Among 12 films that contain magnesium, one with a band gap of 2.964 eV (tolerance 0.200 eV) is sought. The band gap is calculated candidate by candidate using PBE in VASP. The candidates and their mean nearest-neighbour distance, taken from earlier calculations, are shown below.

| candidate | crystal structure | film | mean nearest-neighbour distance (Å) |
|---|---|---|---|
| MgZnF4(100) | Cmmm | 16.8 Å | 2.01 |
| MgAl4(10-11) | R-3m | 7.6 Å | 2.75 |
| MgZn(100) | Pmmn | 7.8 Å | 2.77 |
| MgCuSn(110) | half-Heusler | 6.6 Å | 2.67 |
| MgTa2O6(100) | P4_2/mnm | 9.5 Å | 1.93 |
| MgZn2CdO4(010) | Cm | 6.8 Å | 1.96 |
| MgZrO3(11-20) | R3c | 8.0 Å | 2.01 |
| MgCd2Se3(10-10) | P6_3mc | 3.8 Å | 2.57 |
| MgO(110) | zinc blende | 9.8 Å | 1.95 |
| CaLiMg2(110) | P4/mmm | 7.7 Å | 3.04 |
| MgBe3O4(010) | Cm | 5.7 Å | 1.62 |
| MgAl(10-10) | R-3m | 3.5 Å | 2.86 |

Earlier results for films that contain magnesium show that those with a larger mean nearest-neighbour distance mostly have a smaller band gap, which guides the choice of candidate. First, MgZn(100) is calculated: 0.000 eV. The value is below the target. The next candidate has a smaller mean nearest-neighbour distance: MgZn2CdO4(010), at 1.96 Å, which gives 1.427 eV. The result falls short of the target, so a crystal with a smaller mean nearest-neighbour distance is needed. MgBe3O4(010), with 1.62 Å, gives 4.047 eV. Drawing a straight line through the two latest results gives a mean nearest-neighbour distance of about 1.76 Å. MgTa2O6(100), with 1.93 Å, is the nearest of those remaining and gives 3.245 eV. The result exceeds the target, so a crystal with a larger mean nearest-neighbour distance is needed. MgO(110), with 1.95 Å, gives 2.828 eV. With this result the crystal sought has been found, and the search ends.